Calculations with r2SCAN in GPAW were used to establish at which pressure the volume per atom of Si3SnC4 (P-43m) comes to 11.02 Å³, with a tolerance of 0.03 Å³. Only the settings 0, 4, 8 and 12 GPa can be used for the runs.

The search was started at 0 GPa, where a value of 11.62 Å³ was obtained. It is known that pressure lowers the volume per atom. Because the current value is too high, 4 GPa was chosen next, and it yielded 11.40 Å³. Joining the last two results by a straight line puts the target at roughly 10.9 GPa. At 12 GPa, the nearest available setting, the result was 11.01 Å³. With this result inside the tolerance, the search was concluded after three runs.